The question taken up next concerns TiNbN2 (P4/mmm): which biaxial strain in the (100) plane gives it a mean nearest-neighbour distance of 2.1243 Å, to within 0.0030 Å? It is settled by calculations with MACE-MPA-0 in MACE. Calculations are available at -2, -1, 0, +1 and +2 % and at no other settings.

A first calculation is made at 0 % and returns 2.1694 Å. So far the result is too high. It is known that stretching a crystal usually moves its atoms apart, and this points the search toward -1 %. The value there is 2.1477 Å. Drawing a straight line through the two latest points, one expects the target at roughly -2.1 %. At -2 %, the nearest setting available, the calculation gives 2.1261 Å. This lies within the tolerance of the target, and the search ends after three runs.